At what biaxial strain in the (001) plane does the volume per atom of HfGa6Fe6 (Immm) reach 12.44 Å³, within 0.04 Å³? Calculations with LDA in VASP 6.6.1 answer this. Only -1.5, 0, +1.5 and +3 % are open to calculation.

We start at 0 % and get 12.69 Å³. The result is too high, and stretching a crystal usually gives it more volume. So -1.5 % is the next setting. It yields 12.44 Å³. That is within the tolerance, so no further run is needed. Total: two runs.